Among 9 crystals that contain selenium, we seek one with an effective electron mass of 0.70 mₑ (within 0.04 mₑ). Candidates are calculated singly, with PBEsol in VASP 6.6.1, until one meets this.

Earlier calculations give the minimum direct gap for every candidate, as set out in the following table.

```
candidate   structure  minimum direct gap (eV)
Zn3Cd5Se7S        R3m                     0.53
Mg6Te2SeS3       Pmm2                     1.99
ZnCd3Se2S2       Cmm2                     0.82
Zr4SeO7          Pmm2                     1.16
Mg4Te3Se         P3m1                     1.93
ZrSeO           P-4m2                     0.82
Cu2SeC2SN2         Pm                     2.08
CdPb3Se3S         R3m                     0.34
SiSe2          C222_1                     1.89
```

Within crystals that contain selenium, earlier calculations suggest that a larger minimum direct gap usually comes with a larger effective electron mass. That tendency guides which candidate is tried next.

First, Cu2SeC2SN2 is calculated, giving 1.71 mₑ.

The result is above the target. We therefore move to a smaller minimum direct gap and take ZnCd3Se2S2 (0.82 eV), which gives 0.09 mₑ.

The last two results, taken on a straight line, point to a minimum direct gap of about 1.29 eV. We therefore take Zr4SeO7, whose minimum direct gap of 1.16 eV is nearest, and obtain 0.69 mₑ.

Since this agrees with 0.70 mₑ, the crystal sought has been found, after three runs.